Screening crystals of three elements for a target band gap

Among 9 crystals of three elements, we look for one whose band gap lies within 0.20 eV of 1.33 eV. The calculations use VASP at the G0W0@PBE level, one candidate at a time. All structures were first relaxed with PBEsol and then used unchanged in the calculations. The mean atomic mass of each candidate is already known and is listed below.

| candidate | structure | mean atomic mass (u) |
|---|---|---|
| GaIn3P4 | Amm2 | 67.3 |
| LiBeSb | P6_3mc | 45.9 |
| Cs2TiCl6 | Fm-3m | 58.5 |
| Ti2SnO6 | C222 | 34.5 |
| Ti3GeO8 | C2/m | 28.7 |
| Si2SnO6 | C2 | 30.1 |
| LiHS | Ama2 | 13.3 |
| SiCO4 | F-43m | 17.3 |
| Sc2CS | P3m1 | 33.5 |

Earlier results for crystals of three elements show that those with a higher mean atomic mass mostly have a smaller band gap, and this guides the choice of the next candidate. The calculation for Si2SnO6, the first candidate, yields a band gap of 6.08 eV. The result lies above the target. We therefore move to a higher mean atomic mass and try GaIn3P4 (67.3 u), which gives 1.22 eV. With this result inside the tolerance, the crystal sought has been found.